A search among crystals of space group C2/m for a given formation energy

Which of 12 crystals of space group C2/m has a formation energy of -1.118 eV/atom, within 0.070 eV/atom? The formation energy is calculated for one candidate at a time, with r2SCAN+D3(BJ) in the unnamed code. For each candidate, earlier calculations provide the mean nearest-neighbour distance. These values are given in the table.

| candidate | mean nearest-neighbour distance (Å) |
|---|---|
| SiGe3O8 | 1.817 |
| Hf2TiSe4S2 | 2.554 |
| MgBi2O6 | 2.012 |
| MgAs2O6 | 1.718 |
| ZrHfV2Se8 | 2.563 |
| Zr3CN2 | 2.293 |
| MgSb2O6 | 1.928 |
| AsPTe3 | 2.774 |
| CaCu2Sn2 | 2.654 |
| MgP2O6 | 1.576 |
| HfSnSeS3 | 2.563 |
| TiGeTe6 | 2.784 |

Among crystals of space group C2/m, a larger mean nearest-neighbour distance mostly goes with a higher formation energy. This follows from earlier results and guides the search. The search begins with MgP2O6. Its formation energy is -2.374 eV/atom. This is too low, so the next candidate has a larger mean nearest-neighbour distance: Zr3CN2, with 2.293 Å. It gives -1.756 eV/atom. The value falls short of the target. CaCu2Sn2, whose mean nearest-neighbour distance is larger at 2.654 Å, is calculated next. It gives -0.345 eV/atom. A straight line through the last two results puts the target at a mean nearest-neighbour distance of about 2.456 Å. Of the candidates left, Hf2TiSe4S2 comes nearest, with 2.554 Å. It gives -1.569 eV/atom. Since the value is too low, we move to a larger mean nearest-neighbour distance. The candidate is ZrHfV2Se8 (2.563 Å), which gives -1.146 eV/atom. This matches the target of -1.118 eV/atom. The search stops with this crystal.